Pressure and the density of K2GaBO4 (F-43m)

At which pressure does the density of K2GaBO4 (F-43m) reach 3.432 g/cm³, within 0.010 g/cm³? Calculations with PBEsol in the unnamed code answer this. The calculations can be done at 0, 2.5, 5 and 7.5 GPa only.

First, a run at 2.5 GPa. It gives 3.499 g/cm³.

A value that is too high calls for a change of setting. Since pressure raises the density, the change went toward 0 GPa. This gave 3.428 g/cm³. This is within the tolerance, and the search ends.